The aim is an electron affinity of 3.685 eV for Zn4TeSe2S (P3m1), with a tolerance of 0.030 eV. The required thickness of a film with (11-20) faces is located by a series of PBEsol calculations in Quantum ESPRESSO 7.5. The settings considered here are restricted to 4, 6, 8 and 10 Å.

The first run, at 8 Å, yields 3.588 eV. The value is too low. To determine which way the setting should be changed, a further run is performed at 4 Å, which gives 3.100 eV.

The change moved the value away from the target. A run on the opposite side, at 10 Å, yields 3.694 eV. With this value, the target of 3.685 eV is met within the tolerance, so the search was ended after three runs.